Goal: a volume per atom of 13.62 Å³ for LiAg3O2 (Ibam), within 0.02 Å³, set by biaxial strain in the (001) plane. All runs are PBEsol calculations in VASP. Only the following settings are available for runs: 0, +0.75, +1.5 and +2.25 %.

Run 1 is at +0.75 %: 13.77 Å³. The value is too high. Since stretching a crystal usually gives it more volume, the next run uses 0 %, which gives 13.63 Å³. With this result inside the tolerance, the search ends. It took two runs.